The question is at which share of Sb replaced by As the volume per atom of BiSb (R3m) reaches 32.3 Å³, within 0.2 Å³. I answered it with PET-OMAD-S calculations in UPET 0.3.1. The set of possible settings is fixed: 0, 25, 50, 75 and 100 %.

I started at 100 %, which gives 27.4 Å³.

The opening run was at the limit of the settings and gave too low a value. All other settings are therefore on the same side, and 75 % came next. It returned 28.8 Å³.

The direction was right, but the step was too small. Going further to 50 % gives 30.1 Å³.

From the last two runs, a linear estimate lands at about 8 %. At 0 %, the closest setting available, the result is 32.3 Å³.

That is within the tolerance, so the search stops here.